Search among films with (010) faces for a given net spin moment per atom

One candidate at a time, the net spin moment per atom of 14 films with (010) faces is calculated with r2SCAN in the unnamed plane-wave code until one lies within 0.08 μB of 0.59 μB. The crystal structures had been relaxed with PBEsol before these calculations.

Each candidate's density of states near the Fermi level, known from earlier calculations, appears in the following table.

| candidate | crystal structure | film | DOS within 0.2 eV of the Fermi level (states/eV per atom) |
|---|---|---|---|
| FeCoRu(010) | – | 8 Å, Ru at the surface | 0.9 |
| FeNiB2(010) | – | 7 Å, Fe at the surface | 0.4 |
| Al6CoNiRu4(010) | Cmmm | 12.4 Å | 0.5 |
| Mn2Fe3Ni5B10(010) | – | 7 Å, Mn at the surface | 0.4 |
| Mn2CoNiP2(010) | P2_1/m | 6.8 Å | 0.5 |
| Mn2CrFeAs4(010) | – | 12 Å, Fe at the surface | 0.6 |
| Fe3CoNiPd(010) | Cm | 3.6 Å | 0.9 |
| MnFeP2(010) | Pmn2_1 | 15.5 Å | 0.5 |
| FeNiB(010) | Ima2 | 5.0 Å | 0.6 |
| CrW2MoN4(010) | Cm | 4.2 Å | 0.3 |
| TiVO4(010) | Pc | 13.7 Å | 0.2 |
| VMn2CrAs4(010) | – | 12 Å, V at the surface | 0.7 |
| TaCrN2(010) | Cm | 4.1 Å | 0.5 |
| MnFeCo(010) | – | 8 Å, Mn at the surface | 0.7 |

In earlier results for films with (010) faces, the net spin moment per atom is mostly larger where the density of states near the Fermi level is higher. This is used to choose the next candidate.

The search opens with Mn2CrFeAs4(010), which gives 1.19 μB. Since the result is above the target, the next candidate has a lower density of states near the Fermi level. The choice is Mn2Fe3Ni5B10(010) (0.4 states/eV per atom), which gives 0.58 μB. Here the search stops, since this crystal meets the target within the tolerance.